Volume per atom search among crystals that contain carbon

Which of 13 crystals that contain carbon has a volume per atom of 15.86 Å³ within 0.50 Å³? Candidates calculated in turn with LDA using SIESTA 5.4.2.

Listed below: candidates and mean atomic mass (known beforehand).

```
candidate	structure	mean atomic mass (u)
TiWCN	R3m	64
TiNbC2	R-3m	41
TiMoCN	R3m	42
HfNbAlC	P-3m1	78
V3CN2	Amm2	32
SrZrC2I2	Cm	76
Ta2W2CN3	Cm	98
Zr3HfCN3	Pm-3m	63
ZrMoCN	R3m	53
GePb4C3	R3m	117
Si4GeC	C222_1	33
Zr3Ge2Sn3C4	P3m1	69
ZrHfC	R3m	94
```

Previous results for crystals that contain carbon: higher mean atomic mass, mostly larger volume per atom. Used to order the candidates.

First candidate: SrZrC2I2. Volume per atom: 23.14 Å³. Too high, so the search moves to a lower mean atomic mass. Si4GeC, with 33 u, gives 16.18 Å³. This crystal fits. No further candidates checked.